This search looks for the pressure that gives AlCuPtRh (F-43m) a lattice parameter a of 6.08 Å. The tolerance is 0.01 Å. Each run uses PBE in CP2K. Settings are fixed in advance. They are 0, 3, 6 and 9 GPa, and runs are possible at these only.

First run: at 0 GPa, the value is 6.11 Å. So far the result is too high. Since pressure usually shortens the lattice parameters, the search moves to 3 GPa. That run gives 6.08 Å. This lies within the tolerance. The search took two runs.